**Screening of crystals that contain tin for a prescribed Debye temperature**

Sought is the crystal among 11 crystals that contain tin with a Debye temperature of 222.53 K, within 10.00 K. The Debye temperature is calculated one candidate at a time with PET-MAD-S 1.6 in UPET 0.3.1. For each candidate, the mean nearest-neighbour distance from previous calculations is shown in the table below.

```
candidate       structure  mean nearest-neighbour distance (Å)
AuPdSn6Bi2             P2                                2.848
PtSnTe4              Imma                                2.751
SiSn          zinc blende                                2.611
ZrSnSe4              Imma                                2.700
Al2Sn                Immm                                2.867
GaGeSn2                Cm                                2.724
ZrSi3GeSnN8           R3m                                1.910
ZnCu2SnSe2S2         Fmm2                                2.355
HfSiGe3SnN8            Pm                                1.847
GeSn2Pb               R3m                                2.736
SnBiSbTe4            C2/m                                3.042
```

Earlier results for crystals that contain tin show that those with a larger mean nearest-neighbour distance mostly have a lower Debye temperature. This is used to guide the choice of candidates.

HfSiGe3SnN8 is calculated first, giving 403.03 K.

The result is too high. ZnCu2SnSe2S2, whose mean nearest-neighbour distance is larger at 2.355 Å, follows and gives 276.27 K.

A straight line through the last two results puts the target at a mean nearest-neighbour distance of about 2.570 Å. SiSn comes nearest among those left (2.611 Å) and gives 273.77 K.

Too high. A larger mean nearest-neighbour distance is chosen next, that of GaGeSn2 (2.724 Å), which yields 208.52 K.

A linear estimate from the last two results places the target near a mean nearest-neighbour distance of 2.700 Å. The closest remaining candidate, ZrSnSe4 at 2.700 Å, yields 219.47 K.

This matches 222.53 K within the tolerance, so the search is concluded with this crystal.